### Finding the biaxial strain in the (001) plane that gives In3SbAsP (Pm) the wanted strain normal to the plane

We want the biaxial strain in the (001) plane at which In3SbAsP (Pm) has a strain normal to the plane of -1.240 %, within 0.100 %. The calculations for this are done with LDA in SIESTA. The available settings are -2, -1, +1 and +2 %, and runs can only be done at these values.

At -1 %, the first calculation gives 0.650 %. The current result is too high. We can use what we know, namely that a crystal that is stretched in a plane usually gets thinner across it, to pick +2 % as the next setting. It gives -1.259 %.

Good, that lies within the tolerance of the target value. The search ends here. Between the runs, the value should pass -1.240 % at about +1.97 %, if we interpolate.